# Screening crystals of space group R-3c for a target minimum direct gap

Among 10 crystals of space group R-3c, we seek one with a minimum direct gap of 2.64 eV ± 0.10 eV, computing candidates in turn with PBEsol using Quantum ESPRESSO. Structures were relaxed beforehand with PBE.

Already known for all candidates is the mean atomic mass, shown below.

| candidate | mean atomic mass (u) |
|---|---|
| LaAlO3 | 43 |
| LiNbO3 | 30 |
| In2O3 | 56 |
| Al2O3 | 20 |
| Y2O3 | 45 |
| NbCuO3 | 41 |
| Ba4PdO6 | 68 |
| Sr4PdO6 | 50 |
| Ga2O3 | 37 |
| Ca4PdO6 | 33 |

Earlier results show that crystals of space group R-3c with a higher mean atomic mass mostly have a smaller minimum direct gap. The selection follows this trend. For Ca4PdO6, the first candidate, the minimum direct gap is 1.76 eV. To raise the result, the next candidate has a lower mean atomic mass: LiNbO3 at 30 u, yielding 2.59 eV. This crystal meets the target of 2.64 eV, ending the search after two runs.